A screen of indium vacancies in crystals that contain sulfur by defect formation energy

The runs below search 9 indium vacancies in crystals that contain sulfur for one whose defect formation energy is 2.621 eV, allowing 0.040 eV either way. Each run covers one candidate and uses PBE+D3(BJ) in VASP 6.6.1. The following table collects the maximum shift of a host atom of the candidates, as found in earlier calculations.

| candidate | crystal structure | defect | max. shift of a host atom (Å) |
|---|---|---|---|
| In4TeSeS2 | P3m1 | In vacancy (site 1 of 4), cell of 31 atoms | 2.61 |
| InS | R3m | In vacancy (site 1 of 2), cell of 27 atoms | 1.58 |
| GaInS2 | R3m | In vacancy, cell of 27 atoms | 1.50 |
| GaIn3Se2S2 | R3m | In vacancy (next to 1 Ga and 3 S), cell of 31 atoms | 1.18 |
| In4Te2SeS | P3m1 | In vacancy (site 1 of 4), cell of 31 atoms | 1.24 |
| In4TeSe2S | P3m1 | In vacancy (site 3 of 4), cell of 31 atoms | 1.15 |
| Ga2In2SeS3 | P3m1 | In vacancy (next to 1 Ga and 3 S), cell of 31 atoms | 1.69 |
| In2SeS | Cm | In vacancy (site 1 of 6), cell of 35 atoms | 1.51 |
| GaIn3Se3S | P3m1 | In vacancy (next to 1 In and 3 Se), cell of 31 atoms | 1.24 |

Among indium vacancies in crystals that contain sulfur, earlier results suggest that the defect formation energy mostly falls as the maximum shift of a host atom rises. The search uses this to choose the next candidate.

1. For the first candidate, the In vacancy in In4Te2SeS, the calculation gives 2.488 eV.
2. Too low, so the next choice is the In vacancy in In4TeSe2S, whose maximum shift of a host atom is smaller (1.15 Å). The result is 2.635 eV.

The search stops here, since this crystal is the one that was looked for.